Using PET-MAD-S 1.6 in UPET, we will calculate the mean nearest-neighbour distance of 9 crystals that contain boron one by one until we find one at 2.26 Å, allowing a deviation of 0.02 Å.

The mean atomic mass of each candidate is already known, as listed in the table below.

| candidate | mean atomic mass (u) |
|---|---|
| AlB2As3 (I-4m2) | 45.56 |
| AlBSbN (R3m) | 43.39 |
| Hg2B (rutile) | 137.33 |
| CaPdBN (P4/nmm) | 42.83 |
| AlInB2N4 (R3m) | 27.43 |
| Al2W2BC (Amm2) | 74.08 |
| GaInB2Sb4 (Cm) | 86.65 |
| ScBN2 (P3m1) | 20.95 |
| YSc4BN6 (P3m1) | 30.30 |

Since earlier results for crystals that contain boron show that a higher mean atomic mass mostly comes with a larger mean nearest-neighbour distance, the mean atomic mass gives us a hint about where to look.

1. First on the list is YSc4BN6, which gives a mean nearest-neighbour distance of 1.98 Å.
2. That falls short, so the next candidate is Al2W2BC, with a higher mean atomic mass of 74.08 u. Its result is 2.15 Å.
3. Because the result is too low, we choose GaInB2Sb4, whose mean atomic mass of 86.65 u is higher. Its result is 2.42 Å.

So far the search has not found a match. From the results and the rule that guided the search, the crystal we want should have a mean atomic mass between 74.08 u and 86.65 u, yet none of the remaining candidates falls in that range. The closest result came from Al2W2BC, with 2.15 Å.